## The maximum zone-centre phonon frequency without LO shift of crystals that contain bismuth: finding a match to a target

The task: find which of 15 crystals that contain bismuth reaches a maximum zone-centre phonon frequency without LO shift of 565.3 cm⁻¹, within 20.0 cm⁻¹, calculating one candidate at a time with SevenNet-l3i5 in SevenNet.

For each candidate, the volume per atom is known from earlier calculations:

| candidate | structure | volume per atom (Å³) |
|---|---|---|
| InPb2BiO6 | Fm-3m | 15.258 |
| RuBiO3 | R3c | 12.805 |
| In4BiAsP2 | R3m | 30.445 |
| BiSbTe3 | Immm | 33.646 |
| Ta2PbBi2O9 | I4/mmm | 13.975 |
| Lu2BiN | P4/nmm | 21.864 |
| KBiO2 | R-3m | 18.005 |
| CaSnBi2O6 | R-3 | 15.583 |
| KNb2BiO6 | Amm2 | 13.787 |
| LiZrHfBiO6 | I-4 | 13.495 |
| Ga3Bi2P | Imm2 | 28.481 |
| Na2Pb6BiSbO12 | R-3 | 16.235 |
| Sr4NbBiO8 | C2/m | 16.816 |
| LiBiO2 | R-3m | 13.759 |
| NbBiN2Cl2 | Cmmm | 19.194 |

Among crystals that contain bismuth, a larger volume per atom mostly goes with lower values of maximum zone-centre phonon frequency without LO shift, according to earlier results. The search uses this.

1. The first result, for BiSbTe3, is 122.3 cm⁻¹.
2. The value is too low, so KBiO2 is tried next for its smaller volume per atom of 18.005 Å³. It gives 397.3 cm⁻¹.
3. That is too low, so a crystal with a smaller volume per atom comes next: RuBiO3, with 12.805 Å³. It gives 548.4 cm⁻¹.

That meets the target of 565.3 cm⁻¹, and the search stops after three runs.